A target surface energy among films with (10-10) faces

Which of 14 films with (10-10) faces has a surface energy of 0.39 J/m², within 0.08 J/m²? The surface energy is calculated with PBE in Quantum ESPRESSO 7.5 for one candidate at a time. For each candidate, the mean nearest-neighbour distance is known from earlier calculations and is given below.

```json
[
  {"candidate": "CsCdBr3(10-10)", "crystal structure": "P6_3/mmc", "film": "20.5 Å", "mean nearest-neighbour distance (Å)": 3.020},
  {"candidate": "ZrAlN2(10-10)", "crystal structure": "P-3m1", "film": "10.4 Å", "mean nearest-neighbour distance (Å)": 2.061},
  {"candidate": "CoRh(10-10)", "crystal structure": "R-3m", "film": "6.1 Å", "mean nearest-neighbour distance (Å)": 2.505},
  {"candidate": "ScGaN2(10-10)", "crystal structure": "R-3m", "film": "4.5 Å", "mean nearest-neighbour distance (Å)": 1.943},
  {"candidate": "ZrTiN2(10-10)", "crystal structure": "R-3m", "film": "3.6 Å", "mean nearest-neighbour distance (Å)": 2.046},
  {"candidate": "Pb6SeS5(10-10)", "crystal structure": "P-3m1", "film": "11.1 Å", "mean nearest-neighbour distance (Å)": 2.788},
  {"candidate": "Hf2S(10-10)", "crystal structure": "P6_3/mmc", "film": "8.8 Å", "mean nearest-neighbour distance (Å)": 2.579},
  {"candidate": "NiCu2Ag(10-10)", "crystal structure": "P-3m1", "film": "4.6 Å", "mean nearest-neighbour distance (Å)": 2.471},
  {"candidate": "Ti2CN(10-10)", "crystal structure": "P-3m1", "film": "10.4 Å", "mean nearest-neighbour distance (Å)": 2.099},
  {"candidate": "ZrHf2C3(10-10)", "crystal structure": "P-3m1", "film": "5.7 Å", "mean nearest-neighbour distance (Å)": 2.137},
  {"candidate": "TiPdGe(10-10)", "crystal structure": "P-62m", "film": "15.4 Å", "mean nearest-neighbour distance (Å)": 2.572},
  {"candidate": "HfMoP(10-10)", "crystal structure": "P-62m", "film": "18.0 Å", "mean nearest-neighbour distance (Å)": 2.567},
  {"candidate": "RhBi(10-10)", "crystal structure": "NiAs type", "film": "14.5 Å", "mean nearest-neighbour distance (Å)": 2.749},
  {"candidate": "Sc2AlN3(10-10)", "crystal structure": "P-3m1", "film": "5.4 Å", "mean nearest-neighbour distance (Å)": 1.943}
]
```

For films with (10-10) faces, earlier results indicate that the mean nearest-neighbour distance and the surface energy mostly move in opposite directions: a larger mean nearest-neighbour distance tends to accompany a smaller value of surface energy. The choice of candidates follows this.

Starting with Sc2AlN3(10-10), the surface energy is found to be 2.38 J/m².

To bring the value down, the next candidate is Hf2S(10-10), with a larger mean nearest-neighbour distance of 2.579 Å. Its result is 2.04 J/m².

Because the result is too high, CsCdBr3(10-10) is calculated next. Its mean nearest-neighbour distance of 3.020 Å is larger, and it yields 0.06 J/m².

Too low a value calls for a smaller mean nearest-neighbour distance, so Pb6SeS5(10-10) (2.788 Å) follows. It gives 0.36 J/m².

This is the crystal that was looked for, and the search ends.